To find a bulk modulus of 141.92 GPa, within 6.00 GPa, among 15 crystals of space group Fm-3m, we calculate the bulk modulus of single candidates in turn, with PET-OMAD-S in UPET. The volume per atom of each candidate is known from earlier calculations and is listed below.

```
candidate   volume per atom (Å³)
NaSbF6                    18.788
LaMg3                     26.011
Li3Au                     14.993
KW3                       17.138
Ba3Sr                     56.226
Rb2InAgBr6                31.995
SrLi3                     29.143
Cs2NaScF6                 17.005
NaAsF6                    17.143
Cs2AlInCl6                29.750
NaPF6                     15.225
TaV3                      14.144
Cs2NaYF6                  18.294
Ba2YNbO6                  14.907
Sr2RuH6                   11.804
```

Among crystals of space group Fm-3m, a larger volume per atom has mostly gone together with a lower bulk modulus in earlier results, and this guides our choice.

First we calculate TaV3 and find 165.09 GPa.

Too high, then, and so the next candidate should have a larger volume per atom. We take Cs2NaYF6 (18.294 Å³) and find 35.67 GPa.

A linear estimate from the last two results points to a volume per atom of about 14.887 Å³. Of those left, Ba2YNbO6 is nearest at 14.907 Å³. It gives 139.54 GPa.

This is the crystal we were looking for, and the search ends here after three runs.